**Screening crystals that contain antimony for a target effective electron mass**

Which of 11 crystals that contain antimony has an effective electron mass of 0.324 mₑ, within 0.020 mₑ? To answer this, the effective electron mass of one candidate after another is calculated with PBEsol in GPAW. The band gap of each candidate is already known from earlier calculations and is listed in the table below.

| candidate | structure | band gap (eV) |
|---|---|---|
| Na2BiSbO6 | R3 | 0.787 |
| Al2In3SbP4 | Cm | 0.365 |
| Sr2NbSbO6 | I4/m | 1.157 |
| Rb2AgSbBr6 | Fm-3m | 0.599 |
| Y4TaNb2SbO16 | C2 | 3.274 |
| Mg2Ge2SbAs2P | C2 | 0.666 |
| TaSbO4 | Cmmm | 0.752 |
| B6SbAsP4 | C222 | 0.796 |
| Sb2SeSI2 | Pmn2_1 | 1.163 |
| Pb2SbAs3O12 | P312 | 1.942 |
| LuY3Pt4Sb4 | P-43m | 0.302 |

Earlier results for crystals that contain antimony show that those with a larger band gap mostly have a larger effective electron mass. This trend guides the choice of the next candidate.

The first candidate is Sr2NbSbO6, and its effective electron mass comes out as 0.471 mₑ.

To bring the value down toward the target, we move to a smaller band gap with B6SbAsP4, whose band gap is 0.796 eV. Its result is 0.324 mₑ.

The result falls within the tolerance, so this crystal is the one sought, found after two runs.